## Finding the share of Lu replaced by La that gives CsLuS2 (R-3m) a chosen lattice parameter c

At which share of Lu replaced by La does the lattice parameter c of CsLuS2 (R-3m) reach 24.215 Å, within 0.007 Å? We answer this with calculations using PET-OMat-S in UPET. For this question, the set of allowed settings is fixed: 0, 33.3, 66.7 and 100 %.

The first run, at 66.7 %, gives 24.186 Å.

The result is too low, and one point does not give a direction. A second run at 0 % gives 24.085 Å.

A linear estimate from the last two runs puts the target near 86 %. We use the closest available setting, 100 %. It gives 24.219 Å.

No further runs are needed, because this value is within the tolerance. In total, the search took three runs.